The question taken up next concerns SiO2 (I-42d): which thickness of a film with (110) faces gives it a band gap of 3.783 eV, to within 0.007 eV? It is settled by calculations with revPBE+D3(BJ) in Quantum ESPRESSO. Relaxation of the crystal structures had been carried out with PBE before the present calculations. Calculations are available at 7.1, 8.9, 10.7 and 12.5 Å and at no other settings.

The search opens with a run at 10.7 Å, which gives 3.832 eV.

Too high as it stands, the result leaves open which direction to take, so a second calculation follows at 8.9 Å. It yields 3.782 eV. That is close enough to the target of 3.783 eV, so no further run is needed.